For SnSiO4 (P2_1/c), the pressure is sought at which the lattice parameter b equals 4.5508 Å within a tolerance of 0.0020 Å. The calculations use PBEsol in VASP. At settings other than 0, 2, 4 and 8 GPa, no runs could be done.

Starting at 4 GPa, one obtains 4.5266 Å. The current result is too low, and pressure usually shortens the lattice parameters. This fixes the side on which the next setting is chosen. At 2 GPa the calculation gives 4.5382 Å.

Drawing a straight line through the two most recent results gives an estimate of about −0.2 GPa. At the nearest available setting, 0 GPa, the value is 4.5503 Å. The result therefore agrees with the target of 4.5508 Å within the tolerance, and no further run is needed.